For YPO4 (I4_1/amd), we search for the thickness of a film with (110) faces that gives a band gap of 5.523 eV, within 0.020 eV, using r2SCAN as implemented in the unnamed code. We compute this quantity only at 4.9, 7.3, 9.7 and 12.2 Å.

We start at 7.3 Å and obtain 5.307 eV.

Being too low, this result needs a second run to indicate the direction. At 12.2 Å, we obtain 5.510 eV. The result meets the tolerance, and no further runs are needed.